Which of 9 crystals of space group R3 has a minimum direct gap of 3.619 eV, within 0.030 eV? The minimum direct gap is calculated with revPBE in GPAW, one candidate at a time.

Previous calculations provide the following formation energy for the candidates.

```
candidate  formation energy (eV/atom)
ScAlGa2O6                       -2.33
LuAl2GaO6                       -2.57
Li2TaNbO6                       -2.49
Li2TaPO6                        -2.09
Al2GaInO6                       -2.11
ScAl2GaO6                       -2.61
AlGa2InO6                       -1.84
LuAlGa2O6                       -2.30
Li2TaSbO6                       -2.02
```

Earlier results for crystals of space group R3 show that those with a higher formation energy mostly have a smaller minimum direct gap. This guides the choice of candidates.

The first candidate is Li2TaSbO6. Its minimum direct gap comes out as 3.359 eV.

The value is too low. The candidate Al2GaInO6 has a lower formation energy, -2.11 eV/atom, and its result is 3.006 eV.

The result for Al2GaInO6 moved away from the target, against the rule of thumb. The formation energy alone does not decide the outcome. The search continues. Since the value is below the target, the search moves to a lower formation energy. Li2TaNbO6, at -2.49 eV/atom, yields 3.550 eV.

A straight line through the last two results puts the target at a formation energy of about -2.54 eV/atom. Of the remaining candidates, LuAl2GaO6 comes nearest (-2.57 eV/atom) and gives 3.604 eV.

The crystal meets the criterion, so no further candidate is needed. Total: four runs.